We want the volume per atom of ZnSnO3 (R-3) at 10.94 Å³, within 0.04 Å³, and need the pressure that gets us there. Method: PBEsol, program: the unnamed code. The available settings are limited to -2, -1, 0, 0.3, 0.7, 1.5, 3, 5, 7.5 and 10 GPa, and the answer must be sought among these.

First run at 0 GPa: 11.41 Å³. The value so far is too high. Since pressure lowers the volume per atom, the next run uses 0.3 GPa, which gives 11.38 Å³.

A straight line through the last two runs hits the target at about 4.70 GPa. The nearest available setting is 5 GPa, which gives 11.08 Å³. The linear estimate says about 7.19 GPa. We ran the nearest available setting, 7.5 GPa, and got 10.93 Å³. That is within the tolerance, so the search stops here after four runs.